Reaching a target volume per atom in ZnS (R3m) by varying the strain along [1-100] under uniaxial stress

Which strain along [1-100] under uniaxial stress gives ZnS (R3m) a volume per atom of 18.82 Å³, within 0.02 Å³? We find out by calculation with LDA in SIESTA 5.4.2. Only the settings -4.5, -3, -1.5 and 0 % are open to us.

At 0 %, the first run yields 19.04 Å³. So far the value is too high. We know that stretching a crystal usually gives it more volume. The search therefore moves to -1.5 %. The result is 18.93 Å³.

A linear estimate from the last two runs points to about -3.0 %. The closest setting we can use is -3 %. The result there is 18.81 Å³. This meets the target within the tolerance. The search took three runs.